Calculations in UPET with PET-OMat-S give the formation energy of one candidate at a time. The search covers 10 crystals that contain tantalum. The target is 0.28 eV/atom, within 0.05 eV/atom.

We start from earlier calculations. They give the following mean nearest-neighbour distance for the candidates.

| candidate | mean nearest-neighbour distance (Å) |
|---|---|
| TaVGe (I4/mmm) | 2.57 |
| TaNb4C5 (P-6m2) | 2.28 |
| Ta2In3 (P4/m) | 2.91 |
| TaMnB2 (Amm2) | 2.05 |
| TiTa5C2N4 (Cm) | 2.09 |
| TaCoIrRu (Pmmm) | 2.69 |
| Rb2TaCl6 (Fm-3m) | 2.70 |
| Ta2NbCN2 (P-6m2) | 2.25 |
| TaAs (NiAs type) | 2.64 |
| Ta3Pb (Pm-3n) | 2.76 |

For crystals that contain tantalum, earlier results help. When the mean nearest-neighbour distance is larger, the formation energy is mostly higher as well. The choice follows this trend.

1. For Rb2TaCl6, the first candidate, the calculation gives -1.82 eV/atom.
2. Too low. We move to a larger mean nearest-neighbour distance and pick Ta2In3 (2.91 Å). The result is 0.26 eV/atom.

This is within the tolerance. It is the crystal we were looking for.